This brief looks for the biaxial strain in the (001) plane at which Na3AlP2 (Ibam) has a minimum direct gap of 1.77 eV, to within 0.02 eV. The calculations use LDA and are run with CP2K 2026.2. The structures used here come from an earlier relaxation with r2SCAN. For reference, the available settings are -4.5, -3, -1.5 and 0 %, and no others.

The search starts at −3 %, with a result of 1.70 eV.

The first value falls short of the target. A second run at −4.5 % shows the direction of change and gives 1.77 eV.

This falls within the tolerance, so the search is complete.